## Screening films with (010) faces by electron affinity

We search 14 films with (010) faces for an electron affinity of 2.88 eV, within 0.10 eV. Each candidate is calculated in turn with WC in SIESTA 5.4.2. Relaxation of the structures was done earlier with PBEsol, not with the method used here. Earlier calculations give the band gap for each candidate. These values are listed below.

```
candidate         crystal structure                     film  band gap (eV)
LaLuY2O6(010)                     –   8 Å, Lu at the surface           2.92
AlHO2(010)                     Pnma                    5.7 Å           4.46
CdSbS2Br(010)                  C2/m                    7.8 Å           1.84
Ge5Sn(010)                     Imm2         12.4 Å, H-capped           0.34
ZrTiO4(010)                  P2_1/m                    7.2 Å           3.22
Al3Ga2InAs6(010)                 Cm                    6.1 Å           0.28
Ga2Se3(010)                       –  12 Å, Se at the surface           1.30
AlIn2As3(010)                  Imm2                   18.9 Å           0.85
ZnSb(010)                      Pbca                    7.7 Å           0.58
Ga4Se5S(010)                      –   12 Å, S at the surface           1.31
La2ScInO6(010)               P2_1/c                   11.7 Å           2.93
LaY2ScO6(010)                     –   8 Å, Sc at the surface           3.05
ZnCd3Se3S(010)                   Cm                    6.2 Å           2.12
Li4SiGeO6(010)                   Cm                   14.2 Å           4.15
```

The choice is guided by earlier results for films with (010) faces. In these, the electron affinity is mostly smaller where the band gap is larger. The search begins with ZrTiO4(010). The calculated electron affinity is 3.72 eV. Too high. Next is AlHO2(010), whose band gap is larger at 4.46 eV. The result is 2.81 eV. That is within the tolerance, so this crystal is the one sought. The search took two runs.